Share of Si replaced by Sn needed for a chosen band gap in SiO2 (Fd-3m)

Which share of Si replaced by Sn brings the band gap of SiO2 (Fd-3m) to 4.252 eV? We accept results within 0.200 eV. Each run is done with VASP at the HSE06 level. The list of possible settings is fixed: 0, 25, 75 and 100 %. Runs at other settings are not possible.

The first run, at 25 %, gives 5.577 eV. Too high so far. We do not yet know which way to move, so we test 75 %. This gives 4.122 eV. This matches 4.252 eV within the tolerance. No further runs are needed.